### Selecting a crystal with a target effective hole mass from crystals of space group I-4m2

The aim is to identify, among 11 crystals of space group I-4m2, one with an effective hole mass of 0.38 mₑ within 0.01 mₑ, and to this end the candidates are calculated one at a time with WC in FLEUR. The calculations start from crystal structures that had already been relaxed with PBEsol.

Earlier calculations have already provided the minimum direct gap for every candidate, and these values are collected below.

```
candidate   minimum direct gap (eV)
YSc2InN4                      0.696
AlB2PN2                       1.133
ZnCd2Te2Se                    0.524
Al2GaP3                       1.728
Al3SbAs2                      1.090
Ga3SbP2                       0.413
AlGa2SbP2                     0.454
AlGa2AsP2                     1.324
AlGa2Sb2P                     0.491
Sc2AlN3                       2.346
AlGa2As2P                     1.220
```

For crystals of space group I-4m2, earlier results indicate that a larger minimum direct gap mostly comes with a larger effective hole mass. This relation is used to direct the search.

1. Starting with AlGa2Sb2P, the calculation gives an effective hole mass of 0.11 mₑ.
2. With the value too low, the next choice is YSc2InN4, which has a larger minimum direct gap of 0.696 eV and gives 0.39 mₑ.

This crystal is therefore the one that was sought, and the search ends here.